You wanted to know at which biaxial strain in its plane BiSbS3 (single layer) has an electron affinity of 5.07 eV, to within 0.01 eV. I ran PBE in VASP at several settings to find out. All structures had been relaxed beforehand with PBEsol. The setup allows runs at 0, +0.8, +1.6 and +2.4 %, but not at any other setting.

First I tried 0 % and got 5.04 eV. Because the starting run was at the edge of the settings and fell short, the candidates narrowed to one side. Running +1.6 % gave 5.13 eV. A linear estimate from the last two runs gives about +0.53 %. Running at +0.8 %, the nearest setting available, gave 5.09 eV. Neither of the adjacent settings 0 % and +0.8 % gets within the tolerance, although 5.07 eV lies between what they give. The best of them is +0.8 %, with 5.09 eV. By linear interpolation the target would be reached at about +0.48 %, which is not one of the available settings.